We want to find the biaxial strain in the (110) plane at which the density of ZnSe (zinc blende) reaches 5.36 g/cm³, within 0.01 g/cm³. We answer this with calculations using PET-OMAD-S in UPET. The runs are limited to -2.25, -1.5, -0.75 and 0 %.

At −2.25 %, the first run gives 5.51 g/cm³. It is known that stretching a crystal usually lowers its density. The current value is too high, so the next setting was −0.75 %. This run gave 5.41 g/cm³. From the last two runs, a straight line puts the target near 0.00 %. We use 0 %, which is nearest. This gives 5.36 g/cm³. That is close enough to the target of 5.36 g/cm³. The search stops here.